Which value of the biaxial strain in the (001) plane brings AlIn2Sb2N (I-4m2) to the wanted volume per atom

To see where the volume per atom of AlIn2Sb2N (I-4m2) comes to 24.9 Å³ within 0.1 Å³, I varied the biaxial strain in the (001) plane and calculated each case with PBEsol in Quantum ESPRESSO 7.5. Of all the settings, only -3, -2, -1 and 0 % are open to me for runs.

The first calculation was at −1 %. It came out at 25.2 Å³.
The last result was too high, and since stretching a crystal usually gives it more volume, −3 % was the sensible next setting. That run gave 24.9 Å³.
This meets the target of 24.9 Å³ within the tolerance, and I ended the search after two runs.